Which of the crystals that contain nickel has the wanted minimum direct gap?

The goal is a minimum direct gap of 0.94 eV, within 0.10 eV. There are 12 crystals that contain nickel to choose from, and each is calculated with mBJ in VASP 6.6.1 only when needed. Structures were not relaxed with the method used here but earlier, with r2SCAN.

Below, the known mean atomic mass of each candidate is listed:

```
candidate	mean atomic mass (u)
Na2NiO2 (Immm)	27.3
NiSnO3 (R3c)	45.1
ScNiBi (half-Heusler)	104.2
ScNiSb (half-Heusler)	75.1
La4NiO8 (Cmmm)	57.1
ScNiP (half-Heusler)	44.9
ZrNiO3 (R3c)	39.6
Ti4NiPt3Ge4 (R3m)	93.8
HfNiO3 (R3c)	57.0
TiNiO3 (R3c)	30.9
K2NiF6 (Fm-3m)	27.9
ScNiAs (half-Heusler)	59.5
```

To pick the next candidate, we use a trend seen in earlier results for crystals that contain nickel: a higher mean atomic mass mostly comes with a smaller minimum direct gap.

The first candidate is NiSnO3, with a minimum direct gap of 2.29 eV. Since the result is too high, we pick a crystal with a higher mean atomic mass, namely ScNiSb (75.1 u), and get 1.16 eV. That is too high, so the next candidate should have a higher mean atomic mass: Ti4NiPt3Ge4, with 93.8 u. It gives 1.25 eV. Moving to Ti4NiPt3Ge4 took the value away from the target. Since mean atomic mass does not tell the whole story, the search continues. With the value above the target, ScNiBi is chosen for its higher mean atomic mass of 104.2 u. It yields 1.00 eV. Here the search ends, since this is the crystal we wanted.